Which strain along [0001] under uniaxial stress gives GaAgTeSe (P3m1) a Fermi velocity of 6.39 ×10⁵ m/s, allowing 0.01 ×10⁵ m/s? The answer comes from calculations with PBEsol, run in VASP 6.6.1. Runs can only be done at -2.4, -1.6, -0.8 and 0 %. Nothing in between is available.

At 0 %, the first calculation yields 6.47 ×10⁵ m/s.

With the first run at an extreme setting giving too high a value, there was only one way to go, and −0.8 % was run next, giving 6.44 ×10⁵ m/s.

Joining the last two results by a straight line gives about −2.13 % for the target. At −2.4 %, the nearest setting, the result is 6.38 ×10⁵ m/s.

This meets the tolerance, which ends the search after three runs.